The task: find one of 12 crystals that contain platinum whose electron–phonon coupling constant is 0.402, within 0.010. We calculate candidates one by one with r2SCAN in the unnamed code.

Earlier calculations give the Fermi velocity of each candidate. The table lists them.

```
candidate     structure  mean Fermi velocity (×10⁵ m/s)
PtRhMo2            Pmm2                            5.61
CuPt2         CdI2 type                            4.90
PtIr3             P-6m2                            4.31
ScPt3        Cu3Au type                            4.05
CuPt3            I4/mmm                            2.71
CoPtSi     half-Heusler                            6.67
PdPt2            I4/mmm                            3.44
AuPt2            I4/mmm                            3.72
PtWGe2          Heusler                            7.15
NbPtIrRu           P4mm                            4.36
PtIrWMo            Pmmm                            5.20
LuPt3        Cu3Au type                            4.17
```

Earlier data on crystals that contain platinum show a trend. Those with a higher Fermi velocity mostly have a smaller electron–phonon coupling constant. We let this trend guide the search.

1. The first candidate is CuPt2. Its electron–phonon coupling constant comes out as 0.292.
2. Below the target. Next comes ScPt3, with a lower Fermi velocity of 4.05 ×10⁵ m/s. It gives 0.334.
3. The value falls short. We choose PdPt2, whose Fermi velocity of 3.44 ×10⁵ m/s is lower. The calculation yields 0.512.
4. Fit a straight line to the last two results. The target sits at a Fermi velocity of about 3.82 ×10⁵ m/s. AuPt2, with 3.72 ×10⁵ m/s, is the best match left and yields 0.426.

The search ends here without a match. The results so far and the search rule place the wanted Fermi velocity between 3.72 ×10⁵ m/s and 4.05 ×10⁵ m/s. No untried candidate falls in that range. The closest result is that of AuPt2, with 0.426.